**A target band gap among crystals that contain yttrium**

This entry looks for a band gap of 1.812 eV, to within 0.200 eV, among 12 crystals that contain yttrium, calculating one candidate at a time with PBEsol in GPAW 26.7.0. Relaxation of the structures was done separately, with PBE, ahead of these runs. The mean atomic mass of each candidate is already known and is listed below.

| candidate | structure | mean atomic mass (u) |
|---|---|---|
| YSn2Pb | P4/mmm | 133.38 |
| RbCaYTe3 | Cmcm | 99.54 |
| YGaIn2O6 | R3 | 48.43 |
| YClO | P4/nmm | 46.79 |
| YCoIrSi2 | I-4m2 | 79.25 |
| Cs2YAgCl6 | Fm-3m | 67.53 |
| Cs2NaYCl6 | Fm-3m | 59.04 |
| Y3Al2 | P4_2/mnm | 64.14 |
| YNbO4 | Imm2 | 40.97 |
| Y2ScAlO6 | P-6m2 | 34.57 |
| Y2AlGaN4 | P3m1 | 41.32 |
| CsCaYTe3 | Cmcm | 107.45 |

Previous data on crystals that contain yttrium link a higher mean atomic mass to a smaller band gap in most cases, and that steers which candidate comes next.

YSn2Pb is calculated first and gives 0.000 eV. Below target, so the next pick is CsCaYTe3, whose mean atomic mass, 107.45 u, is lower. Result: 1.425 eV. The two most recent results, joined by a straight line, point to a mean atomic mass of roughly 100.41 u. RbCaYTe3, with 99.54 u, is the nearest remaining candidate, and its calculation gave 1.353 eV. This goes the wrong way, with RbCaYTe3 further from the target than the previous candidate. More than mean atomic mass matters here, and the search carries on. With the value too low, YCoIrSi2 comes next for its lower mean atomic mass of 79.25 u, and it gives 0.000 eV. Moving on, since the result for YCoIrSi2 went away from the target and does not fit the tendency. The mean atomic mass does not settle everything. With the value too low, YGaIn2O6 comes next for its lower mean atomic mass of 48.43 u, and it gives 1.929 eV. Close enough to 1.812 eV. This crystal is the one, found after five runs.